## Adjusting biaxial strain in the (111) plane to reach a target strain normal to the plane for CeO2 (fluorite)

This section determines the biaxial strain in the (111) plane for which the strain normal to the plane of CeO2 (fluorite) is 1.074 % within 0.200 %. All runs use PBEsol in GPAW. Runs are available at -2, -1, +1 and +2 % and at no intermediate or further settings.

The first run, at +1 %, gives -1.098 %.

The result so far is too low. Since a crystal that is stretched in a plane usually gets thinner across it, the next run used -1 %, which gave 1.146 %.

This meets the target within the tolerance. The search stops here, with two runs made in total.

An interpolation between the runs gives about -0.94 % for exactly 1.074 %.